Search across 14 crystals that contain zinc. Target effective electron mass: 0.267 mₑ ± 0.020 mₑ. Each candidate is run with r2SCAN in VASP. All structures were relaxed with PBEsol before these calculations. For each candidate, minimum direct gap is already known from earlier calculations:

```
candidate   structure  minimum direct gap (eV)
Zn2Al2CdO6        R3m                    1.039
K6ZnS4         P6_3mc                    2.456
Zn3CdSeS3         R3m                    2.072
Zn2CdHgS4        P3m1                    1.204
Zn3AlGaO6         R3m                    1.857
ZnAlGaO4          R3m                    2.492
Ba2ZnMoO6       Fm-3m                    2.734
Na2ZnSnO4      C222_1                    2.225
Zn6Te5Se         P3m1                    1.224
Zn2In2CdO6        R3m                    0.709
MgZnAl4O8       F-43m                    5.221
MgZn4O5           R3m                    1.440
Zn2Ga2CdO6        R3m                    0.704
ZnCO3            R-3c                    5.264
```

For crystals that contain zinc, a larger minimum direct gap has mostly gone with a larger effective electron mass in earlier results. That trend steers the selection.

K6ZnS4 is run first and gives 0.409 mₑ. The result is above target, so Zn3AlGaO6, with a smaller minimum direct gap of 1.857 eV, is next. It gives 0.261 mₑ. That matches the target of 0.267 mₑ, so this crystal is the answer. Search closed after two runs.